This entry searches 14 crystals that contain indium for a band gap of 2.6 eV within 0.1 eV. Each candidate is calculated in turn with LDA in VASP 6.6.1. Before these calculations, all structures had been relaxed with PBEsol. Each candidate with its known mean atomic mass:

| candidate | mean atomic mass (u) |
|---|---|
| AlInCdTe4 (I-4) | 109.23 |
| YInMoSiS8 (I-4m2) | 48.69 |
| InCuAu2Sn2 (Immm) | 134.95 |
| YSc2In2N5 (P-1) | 47.85 |
| Ga2In3As5 (Imm2) | 85.85 |
| Y2GaInO6 (P-6m2) | 45.83 |
| YInMoSnS8 (I-4m2) | 56.24 |
| GaIn3As2P2 (Pm) | 78.25 |
| In6WO12 (R-3) | 56.04 |
| AlIn3AsP3 (Aem2) | 67.41 |
| In5BP6 (Cm) | 64.23 |
| YAlIn2O6 (R3) | 44.15 |
| InCuSe2 (C2/m) | 84.08 |
| Rb2InAgCl6 (Fm-3m) | 60.63 |

In earlier results for crystals that contain indium, those whose mean atomic mass is higher mostly have a smaller band gap. The selection follows this rule, restricted to crystals that contain indium.

First candidate: InCuAu2Sn2, giving 0.0 eV. This is too low, so a crystal with a lower mean atomic mass is next: Rb2InAgCl6, with 60.63 u. It gives 0.7 eV. The next candidate, YAlIn2O6, has a lower mean atomic mass of 44.15 u and gives 2.5 eV. This matches the target of 2.6 eV within the tolerance, so the crystal is the one looked for.